For a set of 10 crystals of space group R3, a candidate with a formation energy of -0.470 eV/atom, within 0.100 eV/atom, was sought. The calculations were performed with MACE and MACE-MPA-0, one candidate at a time. Values of the volume per atom are available from earlier calculations for all candidates and are collected in the following table.

```
candidate    volume per atom (Å³)
Zr3Ge3N8                     13.0
Li2TaOsO6                    10.7
Zr3Si3N8                     11.9
Zr3Sn3N8                     16.0
Zr4Te3SO4                    17.4
Rh3IrSb4Se4                  20.4
Sc2TiBiO6                    12.7
Hf2AlCuO6                    11.3
LaScAlGaO6                   11.2
GdAlGa2O6                    10.7
```

Among crystals of space group R3, a larger volume per atom has been found in earlier results to go mostly with a higher formation energy, and the selection was guided accordingly.

For Li2TaOsO6, the first candidate, the formation energy was calculated as -2.135 eV/atom. Since the value fell short of the target, Zr3Sn3N8, with a larger volume per atom of 16.0 Å³, was calculated next, yielding -0.500 eV/atom. Agreement within the tolerance was thereby obtained, and the search among the crystals was ended after two runs.